# Search for the biaxial strain in its plane that gives WMoO6 (single layer) the wanted band gap

At which biaxial strain in its plane does the band gap of WMoO6 (single layer) reach 1.061 eV, within 0.020 eV? This was determined with PBEsol calculations in Quantum ESPRESSO 7.5. At -1.5, -0.75, 0, +0.75 and +1.5 %, and at no other setting, runs could be performed.

A value of 1.172 eV is obtained in the first run, at 0 %. A second run at +1.5 % is needed, since the first value lies above the target and says nothing about the direction. It returns 1.412 eV.

Next, -0.75 % is chosen as the available setting nearest to -0.69 %, where a straight line through the last two results meets the target. It gives 1.053 eV. This meets the target: at -0.75 % the value is 1.053 eV, after three runs in total.